# SnTeO4 (Cmmm): determination of the pressure required for a specified lattice parameter a

The task is to find the pressure at which the lattice parameter a of SnTeO4 (Cmmm) reaches 6.73 Å, to within 0.01 Å. Calculations with PBEsol in GPAW are used to answer it. Only the settings 0, 5, 10 and 15 GPa are available for calculation.

A first calculation at 0 GPa yields 6.94 Å. Because pressure usually shortens the lattice parameters, a value that is too high points towards 10 GPa. That setting is run next and yields 6.79 Å. A straight line through the last two runs reaches the target at about 14.0 GPa. The nearest available setting is 15 GPa, which gives 6.73 Å. This is within tolerance of the target, so the search ends after three runs.